This search covers 12 crystals of three elements and looks for an effective hole mass of 0.48 mₑ within 0.07 mₑ, using LDA as implemented in VASP for one candidate after another. Before these calculations, all structures had been relaxed with PBEsol. From earlier calculations we already know the minimum direct gap of every candidate. Here they are:

```json
[
  {"candidate": "InAlSb2 (P3m1)", "minimum direct gap (eV)": 0.32},
  {"candidate": "MgZnSe2 (P3m1)", "minimum direct gap (eV)": 1.48},
  {"candidate": "Al2AsP (R3m)", "minimum direct gap (eV)": 2.11},
  {"candidate": "Cd4SnS6 (Cc)", "minimum direct gap (eV)": 0.95},
  {"candidate": "Zn3TeO6 (R3)", "minimum direct gap (eV)": 1.24},
  {"candidate": "ScAlO3 (cubic perovskite)", "minimum direct gap (eV)": 2.22},
  {"candidate": "VAlC2 (R3m)", "minimum direct gap (eV)": 1.43},
  {"candidate": "Al3GaO6 (Cm)", "minimum direct gap (eV)": 4.10},
  {"candidate": "Cd5Te4Se (I-4)", "minimum direct gap (eV)": 0.50},
  {"candidate": "CaPbS2 (R-3m)", "minimum direct gap (eV)": 1.54},
  {"candidate": "YTaO4 (P-4m2)", "minimum direct gap (eV)": 2.74},
  {"candidate": "Cu4SO (P-43m)", "minimum direct gap (eV)": 1.17}
]
```

Earlier results for crystals of three elements show that those with a larger minimum direct gap mostly have a larger effective hole mass. We use this to guide the choice among the candidates.

Our first calculation is for InAlSb2: 0.07 mₑ. To bring the value up we choose a larger minimum direct gap: Cd5Te4Se has 0.50 eV and gives 0.12 mₑ. Below target, so we go to Cd4SnS6, whose minimum direct gap is larger at 0.95 eV. Result: 0.47 mₑ. That is close enough to 0.48 mₑ, and this crystal is the one we were after.